### Crystals that contain oxygen selected by band gap

Among 13 crystals that contain oxygen, one with a band gap of 3.69 eV within 0.20 eV is sought. Candidates are calculated one after another using PBE+D3(BJ) in VASP. The following table gives the known mean atomic mass of every candidate.

| candidate | mean atomic mass (u) |
|---|---|
| C3O (P4/mmm) | 13 |
| BaZrO3 (cubic perovskite) | 55 |
| Ag2O (Pn-3m) | 77 |
| H2C2O (P-1) | 8 |
| RbCdCO3F (P-6m2) | 40 |
| Ta4O (P4/mmm) | 148 |
| CoO (wurtzite) | 37 |
| Al2Te2O (P-3m1) | 65 |
| Al2O3 (R-3c) | 20 |
| SnPb3O4 (Pmm2) | 101 |
| PbO2 (fluorite) | 80 |
| H21ClO10 (P1) | 7 |
| FeO (rock salt) | 36 |

In earlier work on crystals that contain oxygen, crystals with a higher mean atomic mass were mostly found to have a smaller band gap. The search uses this tendency to select candidates.

1. For the first candidate, RbCdCO3F, the calculation gives 1.68 eV.
2. Since the result is too low, H21ClO10 is chosen next for its lower mean atomic mass (7 u). Its calculation yields 4.47 eV.
3. Following a straight line through the two most recent results leads to a mean atomic mass near 16 u. The next candidate is therefore C3O, at 13 u, giving 0.00 eV.
4. This is too low, so a crystal with a lower mean atomic mass is taken next: H2C2O, whose mean atomic mass is 8 u. It gives 3.72 eV.

The result matches the target of 3.69 eV within the tolerance, so this is the crystal that was looked for.